The aim is to determine at which pressure the lattice parameter b of Cd4Te2SeS (Pm) reaches 4.43 Å, within 0.01 Å. This is addressed with calculations at the PBE level in GPAW 26.7.0. Calculations are available only at 0, 0.5, 1 and 2 GPa.

Starting at 0 GPa, the calculation gives 4.47 Å. The value obtained so far is too high. Since pressure usually shortens the lattice parameters, the next setting is 1 GPa, which gives 4.43 Å. This is within the tolerance of the target, and the search ends here.